**A search of crystals that contain nickel by volume per atom**

The goal is to find which of 12 crystals that contain nickel has a volume per atom of 10.07 Å³, within 0.10 Å³. The volume per atom is calculated with PBE in CP2K, one candidate at a time. Each candidate has a known mean atomic mass. These values are given below.

```json
[
  {"candidate": "YNiRh4 (Cmmm)", "mean atomic mass (u)": 93.2},
  {"candidate": "NiPdRu6Si4 (Pm)", "mean atomic mass (u)": 73.7},
  {"candidate": "TiNiPt2Si4 (Pm)", "mean atomic mass (u)": 76.1},
  {"candidate": "NiHg (CsCl type)", "mean atomic mass (u)": 129.6},
  {"candidate": "NiCu2O4 (I4_1/a)", "mean atomic mass (u)": 35.7},
  {"candidate": "NiPtGe2 (Pmc2_1)", "mean atomic mass (u)": 99.8},
  {"candidate": "Ti4Ni4Si2GeSn (Pm)", "mean atomic mass (u)": 56.1},
  {"candidate": "Al3Ni2Cu (Cmmm)", "mean atomic mass (u)": 43.6},
  {"candidate": "NiPdGe2 (P2_1/m)", "mean atomic mass (u)": 77.6},
  {"candidate": "ZrNiSi2Ge2 (F222)", "mean atomic mass (u)": 58.6},
  {"candidate": "Ni3RuSi8 (P4/mmm)", "mean atomic mass (u)": 41.8},
  {"candidate": "Al2NiCu (P4mm)", "mean atomic mass (u)": 44.1}
]
```

The choice of candidate follows earlier results. For crystals that contain nickel, the mean atomic mass and the volume per atom mostly rise together.

The first candidate is NiPdGe2. Its volume per atom comes out as 15.40 Å³. Since the value is too high, the search moves to a lower mean atomic mass. The next candidate is NiCu2O4, with 35.7 u. It gives 10.08 Å³. The result lies within the tolerance. This crystal is the answer, found after two runs.